Choosing the pressure for a desired mean nearest-neighbour distance in LaNi3Pb2 (P6/mmm)

At which pressure does the mean nearest-neighbour distance of LaNi3Pb2 (P6/mmm) come to 2.729 Å, within 0.002 Å? This is determined here with SevenNet-l3i5 calculations carried out in SevenNet 0.13.0. It should be kept in mind that the runs are restricted to the settings 0, 1.5, 3 and 4.5 GPa.

As a starting point, a run at 0 GPa yields 2.759 Å. Pressure usually brings the atoms closer together, as is known from physics. With the current value too high, this fixes the side on which the next setting lies, and 3 GPa was therefore run. Its result was 2.728 Å.

This result lies close enough to the target, so no further runs are needed. An interpolation between the calculated points suggests that the value of 2.729 Å itself corresponds to about 2.90 GPa.